The task is to find the strain along [1-100] under uniaxial stress at which SiO2 (P6_222) has a volume per atom of 13.633 Å³, allowing a deviation of 0.005 Å³. To do so, we perform calculations with r2SCAN in VASP. In the present case, a calculation can be run at -0.75, 0, +0.75 and +1.5 % only.

To begin with, we try +0.75 %, and the result is 13.706 Å³. The current value is too high. From physics we expect the following: stretching a crystal usually gives it more volume. Following this, we continue with 0 % and obtain 13.671 Å³. Assuming a straight line through the two most recent points, we expect the target at about -0.81 %. The run at -0.75 %, the nearest available setting, gives 13.634 Å³. The value agrees with the target of 13.633 Å³ within the tolerance, which concludes the search after three runs.